I looked among 13 crystals of four elements for a formation energy of -2.31 eV/atom, within 0.09 eV/atom. The formation energy was calculated for one candidate after another, with PBE in VASP 6.6.1. Earlier calculations give the mean nearest-neighbour distance of all candidates, as listed below.

| candidate | mean nearest-neighbour distance (Å) |
|---|---|
| GaCuTeS (I2_12_12_1) | 2.42 |
| Cs2TaNbO6 (Pmm2) | 2.13 |
| Na2HfWO6 (C2) | 2.04 |
| TaAlCoRu (P4mm) | 2.62 |
| Zn2CdSnO4 (Pm) | 2.06 |
| TaV2MoO8 (Cmmm) | 1.98 |
| Zn4Te2SeS (Pm) | 2.47 |
| Au3Pb2Sb3O8 (R32) | 2.28 |
| Cd5HgTe4Se2 (P3m1) | 2.78 |
| IrMoTe2Se2 (P2/m) | 2.60 |
| NaFe4BiO8 (R3m) | 1.99 |
| Cs2NaAgF6 (I4/mmm) | 2.29 |
| NbMoCN (R3m) | 2.14 |

Among crystals of four elements, earlier results show that those with a larger mean nearest-neighbour distance mostly have a higher formation energy. I used this to guide the choice.

1. I started with IrMoTe2Se2, which gives -0.21 eV/atom.
2. Since the result is too high, the next candidate has a smaller mean nearest-neighbour distance. I chose TaV2MoO8 (1.98 Å), which gives -2.36 eV/atom.

This is the crystal sought, with a value that matches -2.31 eV/atom within the tolerance.